### Worked example: choosing from crystals of space group Cm by formation energy

Which of 10 crystals of space group Cm has a formation energy of -0.88 eV/atom, to within 0.05 eV/atom? The formation energy is calculated with PBE in VASP, one candidate at a time. We start from the following table, which gives the known mean atomic mass of each candidate.

```
candidate   mean atomic mass (u)
MnZnCd2O4                   51.1
CrRe7Ge14                  107.8
HfZnO3                      58.4
Sc2Ge2Te5                   97.0
MnZnCd2Se4                  82.6
Sc3GaB2N6                   25.9
AlInSbN                     69.4
Ga8SbP7                     56.0
Ga5SbAsPN2                  60.4
InPtRuSb                   133.2
```

We are guided by earlier results for crystals of space group Cm: within this group, a higher mean atomic mass mostly goes with a higher formation energy.

For the first candidate, CrRe7Ge14, we obtain a formation energy of 0.03 eV/atom.

To bring the value down, we move to AlInSbN, whose mean atomic mass of 69.4 u is lower. Its result is 0.30 eV/atom.

Contrary to the rule of thumb, AlInSbN takes us further from the target. Clearly the mean atomic mass does not settle the matter alone, and we continue. Since the value is too high, we choose Sc3GaB2N6, with a lower mean atomic mass of 25.9 u, and obtain -0.91 eV/atom.

That matches the target of -0.88 eV/atom, so this crystal is the one sought.